This study seeks the strain along [001] under uniaxial stress that brings the maximum zone-centre phonon frequency without LO shift of TiSi (Cmmm) to 363.03 cm⁻¹, within 0.70 cm⁻¹, by means of PBE calculations with VASP 6.6.1. Calculations could be carried out only at -2.4, -1.6, -0.8 and 0 %.

A first calculation is made at 0 %, giving 352.70 cm⁻¹. A result that is too low at the outermost setting leaves only one direction open. The subsequent run therefore used -0.8 %, for which the value was 358.00 cm⁻¹. A straight line through the last two runs reaches the target at approximately -1.56 %. The nearest available setting, -1.6 %, gives 362.86 cm⁻¹. With this result inside the tolerance, the search is complete after three runs in total.